The search looked for a density of states near the Fermi level of 0.66 states/eV per atom, within 0.03 states/eV per atom, among 12 crystals of space group F-43m. Each candidate was calculated in turn in SIESTA at the WC level. Earlier calculations had given the mean nearest-neighbour distance for each candidate, listed in the table below.

```
candidate   mean nearest-neighbour distance (Å)
Li2InAg                                    2.82
Li2AlAg                                    2.71
KNaWCl6                                    2.59
CuSO4                                      1.56
KLiWCl6                                    2.58
AlCu2Mo                                    2.58
Ni2PdSn                                    2.62
NiCuAgSn                                   2.69
CuAgPtSn                                   2.76
KAgWCl6                                    2.56
InNi4Bi                                    2.61
TaRuGePbO6                                 2.14
```

For crystals of space group F-43m, earlier results indicated that the density of states near the Fermi level was mostly lower where the mean nearest-neighbour distance was larger. This rule guided the search. The search began with KLiWCl6, which gave 0.96 states/eV per atom. Since the value exceeded the target, the next candidate was CuAgPtSn, with a larger mean nearest-neighbour distance of 2.76 Å. Its result was 0.33 states/eV per atom. Taking a linear estimate through the two latest results, the target corresponded to a mean nearest-neighbour distance of about 2.67 Å. NiCuAgSn came nearest with 2.69 Å and gave 0.40 states/eV per atom. The result was too low, so a crystal with a smaller mean nearest-neighbour distance was taken next: KNaWCl6, whose mean nearest-neighbour distance is 2.59 Å. It gave 0.99 states/eV per atom. Drawing a straight line through the previous two results pointed to a mean nearest-neighbour distance of about 2.65 Å. Among those left, Ni2PdSn (2.62 Å) was closest. Its result was 0.66 states/eV per atom. With this result the crystal sought was found, and no further candidates were calculated.